## Which of the films that contain tantalum has the wanted ionisation energy

Which of 12 films that contain tantalum has an ionisation energy of 7.631 eV, within 0.080 eV? The ionisation energy is calculated with PBE in CP2K, one candidate at a time.

Each candidate's band gap is already known from earlier calculations, as listed below.

```json
[
  {"candidate": "LuTaO4(010)", "crystal structure": "Pc", "film": "10.2 Å", "band gap (eV)": 4.573},
  {"candidate": "Ta2O5(010)", "crystal structure": "Pmmn", "film": "6.5 Å", "band gap (eV)": 1.866},
  {"candidate": "ScTaO4(100)", "crystal structure": "Cmmm", "film": "6.7 Å", "band gap (eV)": 1.534},
  {"candidate": "LiTaO3(0001)", "crystal structure": "R-3", "film": "14.5 Å", "band gap (eV)": 4.538},
  {"candidate": "TaNO(010)", "crystal structure": "P2_1/c", "film": "7.6 Å", "band gap (eV)": 0.769},
  {"candidate": "CaTa2O6(100)", "crystal structure": "P4_2/mnm", "film": "9.8 Å", "band gap (eV)": 3.008},
  {"candidate": "MgTa2O6(100)", "crystal structure": "P4_2/mnm", "film": "4.8 Å", "band gap (eV)": 3.382},
  {"candidate": "LaTi2TaO8(100)", "crystal structure": "I-4m2", "film": "10.6 Å", "band gap (eV)": 2.710},
  {"candidate": "TaVO5(010)", "crystal structure": "P2_1/m", "film": "5.6 Å", "band gap (eV)": 1.989},
  {"candidate": "LaTaSi2O8(100)", "crystal structure": "I-4m2", "film": "3.5 Å", "band gap (eV)": 1.626},
  {"candidate": "NaTaO3(001)", "crystal structure": "Pnma", "film": "8.3 Å", "band gap (eV)": 2.275},
  {"candidate": "TaBiO4(110)", "crystal structure": "I4_1/amd", "film": "5.3 Å", "band gap (eV)": 3.064}
]
```

In earlier results for films that contain tantalum, band gap and ionisation energy mostly rise together. A candidate with a larger band gap is therefore expected to have a higher ionisation energy.

Ta2O5(010) comes first. Its ionisation energy is 5.503 eV.

The result falls short of the target, so a crystal with a larger band gap follows. MgTa2O6(100), with 3.382 eV, gives 8.140 eV.

The last two results, joined by a straight line, reach the target at a band gap of about 3.089 eV. Of those left, TaBiO4(110) (3.064 eV) is closest. It gives 7.526 eV.

The search ends here without a match. Going by the results so far and the search rule, the wanted crystal should have a band gap between 3.064 eV and 3.382 eV. None of the untried candidates falls in that range. The closest result was that of TaBiO4(110), at 7.526 eV.